The search is among 9 crystals of three elements. The target is a density of 3.18 g/cm³, within 0.20 g/cm³. Calculations are made singly, with PBE in SIESTA 5.4.2.

The mean atomic mass is already known for each candidate. It is listed below.

| candidate | mean atomic mass (u) |
|---|---|
| BaAlPt (P-6m2) | 120 |
| Al3PN2 (I-4m2) | 23 |
| Co3NiTe4 (P2/m) | 93 |
| Zn3HgSe4 (P3m1) | 89 |
| LiLaBi2 (P4/nmm) | 141 |
| SiGe2C (Cm) | 46 |
| GeSb2S4 (I-4m2) | 63 |
| BSi2N (Pmm2) | 20 |
| Al3SbP2 (P3m1) | 44 |

It has been found for crystals of three elements that, where the mean atomic mass is higher, the density is mostly higher as well. This guides the search. The search begins with Co3NiTe4. It gives 8.43 g/cm³. The result is too high. A lower mean atomic mass is therefore sought. BSi2N is chosen (20 u), and it gives 3.01 g/cm³. The target of 3.18 g/cm³ is met by this crystal. The search stops here.